Finding the biaxial strain in the (111) plane that gives ZnS (zinc blende) the wanted density

Let's find which biaxial strain in the (111) plane brings the density of ZnS (zinc blende) to 4.16 g/cm³, within 0.01 g/cm³. The calculations use Stillinger-Weber in LAMMPS 22 Jul 2025. The set of possible runs is limited to -2, -1, 0, +1 and +2 %.

Our first setting is 0 %, and it gives 4.10 g/cm³. The current value is too low. It is known that stretching a crystal usually lowers its density. Following that, the next setting is −2 %, with a result of 4.16 g/cm³. So the result falls within the tolerance, and the search is finished after two runs.